### Searching among crystals of three elements for a chosen effective electron mass

Which of 11 crystals of three elements has an effective electron mass of 0.265 mₑ, to within 0.030 mₑ? To find out, the effective electron mass is calculated for one candidate at a time with PBE+D3 in CP2K 2026.2. The structures used here come from an earlier relaxation with PBE+D3(BJ), a different method from the one used for the values.

Here are the candidates alongside their minimum direct gap, as found in earlier calculations.

```
candidate,minimum direct gap (eV)
Al3Ga5Se8 (P3m1),1.189
Au2SO4 (Fddd),1.210
CdSn3O4 (P4mm),1.228
Sn3Se5S (P3m1),0.814
ZnSn2O3 (P2_1/m),0.872
InClO (Pmmn),2.600
Na2SO4 (Fddd),5.208
GaIn3Se4 (Pm),0.330
GaInSe2 (R3m),0.318
ZnCdBr4 (C2/m),2.994
Ga3InSe4 (P3m1),0.508
```

Previous results for crystals of three elements suggest a useful rule: where the minimum direct gap is larger, the effective electron mass is mostly larger too. The search makes use of this.

1. We start with ZnSn2O3, which gives 0.340 mₑ.
2. The last result is too high. Going to a smaller minimum direct gap means GaIn3Se4, with 0.330 eV, and its result is 0.071 mₑ.
3. A straight line through the last two points suggests a minimum direct gap near 0.721 eV. Of those left, Sn3Se5S (0.814 eV) comes closest, and yields 0.272 mₑ.

Sn3Se5S meets the target with 0.272 mₑ, after three runs.